Calculations with r2SCAN, carried out in VASP 6.6.1, are used to find the biaxial strain in the (001) plane at which Al6Co2RhRu3 (Cmmm) has a density of 7.437 g/cm³, to within 0.010 g/cm³. At settings other than -0.8, 0, +0.8 and +1.6 %, no runs could be done.

Starting at 0 %, one obtains 7.511 g/cm³. The current result is too high, and stretching a crystal usually lowers its density. This fixes the side on which the next setting is chosen. At +0.8 % the calculation gives 7.431 g/cm³. The result therefore agrees with the target of 7.437 g/cm³ within the tolerance, and no further run is needed. The interpolated setting for exactly 7.437 g/cm³ is about +0.740 %.